**Tuning the density of AuBiH4 (Cmmm) through the pressure**

The aim is to find the pressure at which the density of AuBiH4 (Cmmm) equals 9.586 g/cm³ to within 0.040 g/cm³. I use rev-vdW-DF2 calculations carried out with VASP. Calculations were feasible at 0, 1, 2, 3 and 4 GPa and at no other setting.

At 0 GPa, the first calculation yields 8.720 g/cm³. At this point my result was too low. It is known that pressure raises the density, so the next setting I chose was 2 GPa, and it yielded 9.052 g/cm³. The change was in the right direction yet too small. I move further, to 3 GPa, and obtain 9.207 g/cm³. Moving on in the same direction to 4 GPa, since the last step fell short, I find 9.590 g/cm³. I reach the target at 4 GPa with 9.590 g/cm³, after four runs in total.